## Finding the pressure that gives ZrTiN2 (P4/mmm) a target mean nearest-neighbour distance

For ZrTiN2 (P4/mmm), find the pressure that gives a mean nearest-neighbour distance of 2.1818 Å, to within 0.0008 Å. You compute each setting with PET-OMAD-S in UPET. For this task, you pick your runs from 0, 1.5, 3 and 6 GPa and from nothing else.

Run one uses 3 GPa and returns 2.1890 Å. The current value is too high. From physics we know that pressure usually brings the atoms closer together, so 6 GPa is the sensible next choice. It yields 2.1814 Å. This lies within the tolerance, so the search stops. An interpolation between the runs puts exactly 2.1818 Å at about 5.84 GPa.